Finding the biaxial strain in the (0001) plane that gives Zr3SeS5 (R3) a chosen in-plane stress

The question is what biaxial strain in the (0001) plane brings the in-plane stress of Zr3SeS5 (R3) to 0.789 GPa, give or take 0.100 GPa. It is settled by rVV10 calculations in the unnamed plane-wave code. Calculations are limited to -1, -0.5, +0.5 and +1 %.

First run at +1 %: the result is 1.414 GPa. So far the result is too high. It is known that more stretching needs more tensile stress. The search therefore moves to +0.5 %, which gives 0.720 GPa. The result is within the tolerance. The search is complete after two runs.